One of 12 crystals of four elements is wanted whose minimum direct gap is 0.8 eV within 0.1 eV. The minimum direct gap comes from r2SCAN+rVV10 runs in VASP, one crystal per run. All crystal structures had been relaxed with r2SCAN+D3(BJ) before these calculations.

For all candidates, the mean atomic mass is known in advance:

<table>
<tr><th>candidate</th><th>mean atomic mass (u)</th></tr>
<tr><td>Nb2SeS3Br4 (Cm)</td><td>68.06</td></tr>
<tr><td>K2CdI2F2 (P4/mmm)</td><td>68.91</td></tr>
<tr><td>K2CdBr2F2 (P4/mmm)</td><td>55.49</td></tr>
<tr><td>BiSbTeSe2 (R3m)</td><td>123.26</td></tr>
<tr><td>BiSbTe2Se (Pm)</td><td>132.98</td></tr>
<tr><td>ZrHf2TiSe8 (P2)</td><td>93.99</td></tr>
<tr><td>W2Mo2Se3S5 (P3m1)</td><td>79.73</td></tr>
<tr><td>WMoSe2S2 (Cm)</td><td>83.64</td></tr>
<tr><td>GaB3As2N2 (Imm2)</td><td>35.00</td></tr>
<tr><td>WMo3Te2S6 (Imm2)</td><td>76.60</td></tr>
<tr><td>HfTiSe2S2 (Pm)</td><td>74.74</td></tr>
<tr><td>BiSbTe2Se (P2/m)</td><td>132.98</td></tr>
</table>

In earlier results for crystals of four elements, mean atomic masses and minimum direct gaps mostly move in opposite directions: a higher mean atomic mass, a smaller minimum direct gap. The selection follows this trend.

We start with BiSbTe2Se (Pm) and obtain 0.4 eV. Too low, so next comes a crystal with a lower mean atomic mass: BiSbTeSe2, at 123.26 u. It gives 0.8 eV. This crystal matches the target value 0.8 eV, so the search stops after two runs.